Goal: among 13 crystals that contain zinc, find one with an elastic constant C11 of 163 GPa within 8 GPa. The elastic constant C11 is computed with r2SCAN in the unnamed code for one candidate after another. For each candidate, the formation energy is known from earlier calculations:

```json
[
  {"candidate": "MgZn2O3", "structure": "P6_3mc", "formation energy (eV/atom)": -2.0431},
  {"candidate": "MgZnO2", "structure": "P3m1", "formation energy (eV/atom)": -2.2473},
  {"candidate": "ZnGeO3", "structure": "R-3", "formation energy (eV/atom)": -1.7555},
  {"candidate": "Mg2ZnCdO4", "structure": "P4/mmm", "formation energy (eV/atom)": -2.0610},
  {"candidate": "Zn2AgAu", "structure": "Heusler", "formation energy (eV/atom)": -0.1522},
  {"candidate": "ZnBeTeSe", "structure": "P3m1", "formation energy (eV/atom)": -0.6686},
  {"candidate": "ZnBe3SeS3", "structure": "R3m", "formation energy (eV/atom)": -1.0461},
  {"candidate": "NaZnGe", "structure": "P4/nmm", "formation energy (eV/atom)": -0.1299},
  {"candidate": "Ac2ZnHg", "structure": "Heusler", "formation energy (eV/atom)": -0.3971},
  {"candidate": "MgZnCdTe3", "structure": "P3m1", "formation energy (eV/atom)": -0.7115},
  {"candidate": "MgZn3O4", "structure": "P3m1", "formation energy (eV/atom)": -1.9404},
  {"candidate": "ZnGeAs2", "structure": "I-42d", "formation energy (eV/atom)": -0.2322},
  {"candidate": "Zn2TeSe", "structure": "P-4m2", "formation energy (eV/atom)": -0.6844}
]
```

Earlier results for crystals that contain zinc show that those with a higher formation energy mostly have a lower elastic constant C11. This relation guides the choice among the candidates.

1. I began with MgZn2O3. Its elastic constant C11 comes out as 209 GPa.
2. Above the target, so next comes ZnGeO3, whose formation energy is higher at −1.7555 eV/atom. It gives 381 GPa.
3. This is against the rule of thumb: ZnGeO3 lies further from the target than before. Other factors besides formation energy play a part, so I keep searching. Since the result is above the target, I picked a crystal with a higher formation energy: Zn2AgAu, at −0.1522 eV/atom. It gives 132 GPa.
4. A linear estimate from the last two results points to a formation energy near −0.3518 eV/atom. The closest remaining crystal is Ac2ZnHg, at −0.3971 eV/atom, which gives 71 GPa.
5. The result for Ac2ZnHg moved away from the target, against the rule of thumb, so formation energy is not the only factor. I continue the search. Since the result is below the target, I picked a crystal with a lower formation energy: ZnBe3SeS3, at −1.0461 eV/atom. It gives 159 GPa.

This crystal meets the criterion, so I stopped after five runs.